# Finding the biaxial strain in the (001) plane at which Si2GeSnO8 (C2) attains a chosen strain normal to the plane

At what biaxial strain in the (001) plane does Si2GeSnO8 (C2) reach a strain normal to the plane of -0.49 %, within 0.10 %? I addressed this with a series of PBE calculations in the unnamed code. Calculations can be carried out only at the following settings: -3, -1.5, +1.5 and +3 %.

I began at -3 % and obtained 0.95 %. It is known that a crystal that is stretched in a plane usually gets thinner across it. As my value so far was too high, I moved to -1.5 %, where the calculation gave 0.47 %. A linear estimate from the last two runs places the target near +1.5 %. I therefore ran at +1.5 %, the closest setting available, and obtained -0.48 %. This lies within the tolerance around the target of -0.49 %, so I ended the search after three runs.

The complete sequence of runs described above is listed in the following table.

| strain (%) | normal strain (%) |
|---|---|
| -3 | 0.95 |
| -1.5 | 0.47 |
| 1.5 | -0.48 |